The aim was to find the pressure that brings the phonon-limited resistivity at 300 K of ZrH2 (I4/mmm) to 12.8 μΩ cm, within 0.2 μΩ cm. I calculated it with r2SCAN in the unnamed code. My runs can be set up at 0, 4, 8 and 16 GPa and nowhere else.

A first calculation at 0 GPa gives 14.6 μΩ cm. My first run used a setting at one end of the range, and its value came out too high. That leaves only the settings on one side, so I ran 8 GPa next. It gives 11.6 μΩ cm. A straight line through the two latest runs points to about 4.8 GPa. The nearest available setting is 4 GPa, where I obtained 12.9 μΩ cm. That is close enough to 12.8 μΩ cm. The search ends at 4 GPa, with 12.9 μΩ cm.

The following table repeats each run described above, in the sequence in which it was made.

```
pressure (GPa)	resistivity from phonons at 300 K (μΩ cm)
0	14.6
8	11.6
4	12.9
```